The aim is to find the strain along [100] under uniaxial stress at which the volume per atom of BaSrTi2O6 (P4/mmm) reaches 12.23 Å³, within 0.02 Å³. This is determined by a series of r2SCAN calculations in VASP 6.6.1. Within this study, a crystal can be evaluated at -2.4, -1.2, 0, +1.2 and +2.4 % only.

The initial setting is 0 %. This gives 12.38 Å³. So far the value is too high. It is known that stretching a crystal usually gives it more volume. The search therefore moves to -2.4 %, and the result is 12.22 Å³. This agrees with the target of 12.23 Å³ within the tolerance, and the search ends after two runs.